### Lattice parameter c among crystals with the wurtzite structure

Among 12 crystals with the wurtzite structure, one is sought whose lattice parameter c equals 6.325 Å, to within 0.100 Å. Candidates are calculated one after another with rSCAN, using GPAW 26.7.0.

The candidates and their known values of the mean atomic mass are presented in the following table.

```json
[
  {"candidate": "AlSb", "mean atomic mass (u)": 74.4},
  {"candidate": "BN", "mean atomic mass (u)": 12.4},
  {"candidate": "BP", "mean atomic mass (u)": 20.9},
  {"candidate": "AlP", "mean atomic mass (u)": 29.0},
  {"candidate": "SiGe", "mean atomic mass (u)": 50.4},
  {"candidate": "InN", "mean atomic mass (u)": 64.4},
  {"candidate": "GePb", "mean atomic mass (u)": 139.9},
  {"candidate": "LiF", "mean atomic mass (u)": 13.0},
  {"candidate": "LiBr", "mean atomic mass (u)": 43.4},
  {"candidate": "LiI", "mean atomic mass (u)": 66.9},
  {"candidate": "WN", "mean atomic mass (u)": 98.9},
  {"candidate": "SiC", "mean atomic mass (u)": 20.0}
]
```

For crystals with the wurtzite structure, the mean atomic mass and the lattice parameter c have been found to rise together in most cases, which informs the selection of the next candidate.

The first calculation concerns BN and yields a lattice parameter c of 4.198 Å. As the result is too low, WN is chosen next, its mean atomic mass of 98.9 u being higher. It produces 6.404 Å. Accordingly, this is the crystal sought, and no further candidates need to be examined.